It is asked at which biaxial strain in its plane the mean nearest-neighbour distance of BiSbTeSe2 (single layer) reaches 2.9248 Å, within 0.0020 Å. The question is answered by calculations with r2SCAN in the unnamed plane-wave code. The settings open to calculation are restricted to -2, -1, 0, +1 and +2 %.

The starting point is 0 %, for which 2.9059 Å is found. The value obtained so far is too low. Since stretching a crystal usually moves its atoms apart, the next run is made at +2 %, which gives 2.9253 Å. Since this falls within the tolerance, the search is complete, two runs having been made. If the runs are interpolated, exactly 2.9248 Å corresponds to about +1.95 %.